Search over biaxial strain in the (001) plane for NaTiSeS (Pmm2). Goal: maximum atomic spin moment = 0.74 μB within 0.01 μB. Runs: LDA, VASP. Runs are available only at 0, +1, +2 and +3 %.

First run at +2 % gives 0.71 μB.
Low by more than the tolerance. Second point at +1 %: 0.67 μB.
A line through the last two results gives about +2.8 %. Nearest setting is +3 %, result 0.74 μB.
The result is close enough to 0.74 μB. Search ends.